Adjusting the Young's modulus of LiCoO2 (R-3m) by pressure

For LiCoO2 (R-3m), the task is to locate the pressure that gives a Young's modulus of 307 GPa, with a tolerance of 4 GPa. The runs are done with PBEsol in VASP 6.6.1. Runs exist for 0, 5, 10 and 15 GPa and for no other settings, so the question has to be answered on this grid.

We start at 10 GPa and obtain 282 GPa. We are below the target, and with only one run the way forward is not clear. At 5 GPa the value is 258 GPa.

A linear estimate based on the last two runs places the target at roughly 15.2 GPa. At 15 GPa, the closest setting we can use, the result is 304 GPa. This result is close enough to the target of 307 GPa, and the search stops after three runs.